The task is to find the pressure at which ZrWN2 (P4/mmm) has a density of 11.76 g/cm³, within 0.01 g/cm³. I use PBEsol in GPAW for the calculations. Runs are available at 0, 1.5, 3 and 4.5 GPa and at no other setting.

I begin with 0 GPa, which yields 11.70 g/cm³. With the value too low, I look at what we know: pressure raises the density. This points me to 1.5 GPa, and that run gives 11.75 g/cm³. The result lies within the tolerance, so I am done after two runs.